Among 12 crystals of space group P6/mmm, I looked for one with a density of states near the Fermi level of 0.610 states/eV per atom, give or take 0.020 states/eV per atom. Each candidate was calculated separately with WC in GPAW. Here are the candidates with their known mean atomic mass:

```
candidate  mean atomic mass (u)
MoB2                       39.2
MgB2                       15.3
CaPd5                      95.4
TiB2                       23.2
CaPt5                     169.2
TaB2                       67.5
YB2                        36.8
VB2                        24.2
ScC2                       23.0
LaGa2Pt3                  143.9
FeB2                       25.8
LaCu2                      88.7
```

What helps here is that, in earlier results for crystals of space group P6/mmm, a higher mean atomic mass has mostly come with a higher density of states near the Fermi level. So the mean atomic mass can guide which one to check.

1. I started with LaGa2Pt3, which gives 0.357 states/eV per atom.
2. Since the result is below the target, I picked a crystal with a higher mean atomic mass, CaPt5 with 169.2 u, and got 0.609 states/eV per atom.

This crystal fits 0.610 states/eV per atom, which means the search is over after two runs.